Determination of the biaxial strain in the (0001) plane that yields a prescribed in-plane stress in Ni2Ge (P6_3/mmc)

The aim is an in-plane stress of 3.8 GPa for Ni2Ge (P6_3/mmc), with a tolerance of 0.9 GPa. The required biaxial strain in the (0001) plane is located by a series of WC calculations in SIESTA. The settings considered here are restricted to -2, -1, +1 and +2 %.

A first calculation at −1 % gives −5.3 GPa.

It is known that more stretching needs more tensile stress. With the current value too low, the calculation was therefore repeated at +1 %, which yielded 3.8 GPa. With this value, the target of 3.8 GPa is met within the tolerance, so the search was ended after two runs.